The aim is to determine the biaxial strain in the (001) plane for which NbInO4 (Cmmm) attains an effective electron mass of 0.613 mₑ, within a tolerance of 0.006 mₑ. The calculations are carried out in SIESTA 5.4.2 with LDA. Calculations are available only at the following settings: -1, 0, +1 and +2 %.

The search begins at 0 %, where the result is 0.630 mₑ.
The value is too high, and one run alone does not indicate how the setting should change. A second calculation at +2 % yields 0.561 mₑ.
With the target enclosed by the runs at 0 % and +2 %, the following calculation is made at the intermediate setting +1 %, giving 0.601 mₑ.
Although the target of 0.613 mₑ lies between the results for 0 % and +1 %, two adjacent settings, neither result is within the tolerance, and no further setting remains. Of the two, +1 % is closer, with 0.601 mₑ. A linear estimate places the target at about +0.6 %.